**Setting the density of CaMgSi2O6 (C2/c) through the choice of biaxial strain in the (001) plane**

Find the biaxial strain in the (001) plane for which the density of CaMgSi2O6 (C2/c) is 3.160 g/cm³, to within 0.010 g/cm³. The density comes from PBEsol calculations in VASP 6.6.1. The available settings are -2, -1, 0, +1 and +2 %. There are no runs at any other setting.

First run, at 0 %: 3.266 g/cm³. The value so far is too high. Since stretching a crystal usually lowers its density, the next setting to try is +1 %, on the side that this points to. It gives 3.214 g/cm³.

A straight line through the last two runs reaches the target at about +2.0 %. The nearest available setting is +2 %, which gives 3.162 g/cm³. Inside the tolerance. The search finishes after three runs.